The question is which pressure brings the lattice parameter a of SiC (wurtzite) to 3.060 Å, within 0.001 Å. Calculations with PET-MAD-S 1.6+D3(BJ) in UPET 0.3.1 answer it. The set of possible settings is limited to 0, 1.5, 3 and 6 GPa.

First setting: 0 GPa. Result: 3.068 Å. The value so far is too high. It is known that pressure usually shortens the lattice parameters. This points to 1.5 GPa. The run there gave 3.061 Å. This is close enough to 3.060 Å. The search is complete.